The question is which of 9 crystals that contain antimony has a density of states near the Fermi level equal to 0.316 states/eV per atom to within 0.020 states/eV per atom. Candidates are calculated one after another with r2SCAN, using GPAW. For each candidate, the mean nearest-neighbour distance from earlier calculations is as follows.

```
candidate   structure  mean nearest-neighbour distance (Å)
SrPd2Sb2       I4/mmm                                2.853
Ti2FeCoSb2        R3m                                2.547
InAuPdSb        F-43m                                2.984
In2BSbAs2       I-4m2                                2.467
CdSb           P4/mmm                                2.917
AlBSbAs           R3m                                2.325
SrSn2Sb2        P-3m1                                3.060
HfSb        CsCl type                                3.058
Li2PdSb         F-43m                                2.754
```

The choice is guided by earlier results for crystals that contain antimony: in these, the density of states near the Fermi level is mostly higher where the mean nearest-neighbour distance is larger. For CdSb, the first crystal calculated, the density of states near the Fermi level comes out as 0.445 states/eV per atom. Since the value exceeds the target, the search moves to a smaller mean nearest-neighbour distance. Li2PdSb, at 2.754 Å, gives 0.309 states/eV per atom. This is the crystal that was looked for. No further candidates are examined.